Which of the 10 crystals that contain gallium reaches a volume per atom of 11.122 Å³, within 0.600 Å³, follows from calculations with PBEsol in VASP 6.6.1, run for one candidate at a time.

The candidates and their known mean atomic masses are as follows.

| candidate | mean atomic mass (u) |
|---|---|
| Y2Sc4GaInN8 (Pm) | 40.9 |
| Ga3AsP2 (P-3m1) | 57.7 |
| Al2Ga2SiO8 (Cm) | 26.9 |
| GaAg2Si2B (P-6m2) | 58.7 |
| Ga3InBBi5 (R3m) | 138.0 |
| GaCuO2 (R-3m) | 41.3 |
| YSc2Ga2N5 (R3m) | 38.8 |
| AlGa2InP4 (Cm) | 50.6 |
| GaFe4Os2Sn (Amm2) | 99.0 |
| Al7Ga2InSb6As4 (Pm) | 73.7 |

Earlier results for crystals that contain gallium show that those with a higher mean atomic mass mostly have a larger volume per atom. This guides the choice of candidates.

1. A calculation for Al7Ga2InSb6As4, the first candidate, gives a volume per atom of 27.051 Å³.
2. Too high. A candidate with a lower mean atomic mass follows, namely Al2Ga2SiO8 at 26.9 u, and yields 10.067 Å³.
3. The last two results, joined by a straight line, point to a mean atomic mass of about 29.8 u. YSc2Ga2N5 (38.8 u) lies nearest and gives 11.076 Å³.

With this match, the search concludes after three runs.